A series of PBEsol calculations with VASP was used to identify the pressure at which the lattice parameter a of Pb6SeS5 (C2/m) comes to 18.1932 Å, within 0.0200 Å. Calculations are available only at the following settings: 0, 1, 2 and 4 GPa.

The search started at 2 GPa with a result of 18.1068 Å. Because pressure usually shortens the lattice parameters, a value that is too low indicates on which side the target lies. The next run was therefore made at 1 GPa and yielded 18.1989 Å. With the target of 18.1932 Å reproduced within the tolerance, the search is complete.